**Finding a specified minimum direct gap among crystals that contain gallium**

This protocol describes a search through 11 crystals that contain gallium for a minimum direct gap of 0.7 eV, within 0.1 eV. The candidates are calculated one by one with VASP at the PBE+rVV10L level. The calculations used structures that had first been relaxed with PBEsol. Before the search, the mean atomic mass of each candidate is available. The values are these:

```
candidate          mean atomic mass (u)
Sr3NbGaO7 (I4mm)                  44.79
GaCuSe2 (I-42d)                   72.80
Sc4GaN5 (R-3m)                    31.96
Ti2GaTlS6 (Pmm2)                  56.22
Ga2InN3 (C222)                    49.38
AlGa2SbAs2 (Imm2)                 73.01
ScGa2InO6 (P-3m1)                 39.52
AlGa2As3 (Imm2)                   65.20
AlGaInAs3 (Imm2)                  72.72
Zn2GaCuS4 (I-42m)                 49.03
Al2GaInS5O (P1)                   41.48
```

For crystals that contain gallium, earlier results indicate that the minimum direct gap is mostly smaller when the mean atomic mass is higher. The next candidate is chosen with this in mind.

We start with Sr3NbGaO7 and obtain a minimum direct gap of 1.0 eV.

Too high. The next candidate should have a higher mean atomic mass, so we take Ga2InN3, whose mean atomic mass is 49.38 u. Result: 0.7 eV.

This is within tolerance: Ga2InN3, with 0.7 eV (target 0.7 eV, two runs in total).